The objective was a volume per atom of 11.062 Å³ (tolerance 0.010 Å³) for ZrHfO4 (P-4m2), adjusted through the strain along [001] under uniaxial stress. Runs were done in UPET with PET-OMAD-S. The available runs covered 0, +1, +2 and +3 %, and nothing in between or beyond.

A first calculation at 0 % returned 10.975 Å³. Because stretching a crystal usually gives it more volume, and because the value so far was too low, the search continued with +1 %. This run gave 11.063 Å³. The result met the target of 11.062 Å³ within the tolerance, so no further runs were made. Interpolated between the runs, exactly 11.062 Å³ would have been reached at about +0.99 %.